At which strain along a shortest lattice vector under uniaxial stress does the minimum direct gap of W2MoS6 (single layer) reach 1.81 eV, within 0.01 eV? To answer this I ran calculations with PBE in CP2K. Before these calculations, the structures were relaxed with PBEsol. Runs are possible only at the following settings: 0, +1.2, +2.4 and +4.8 %.

At 0 %, the first calculation gave 1.87 eV. With the extreme setting of the first run giving too high a result, every remaining candidate lay on a single side of it. Of these, +2.4 % was tried next, and the calculation returned 1.75 eV. A linear estimate from the last two runs places the target at about +1.2 %. I ran the nearest available setting, +1.2 %, and obtained 1.81 eV. With this result the target is met within the tolerance, after three runs.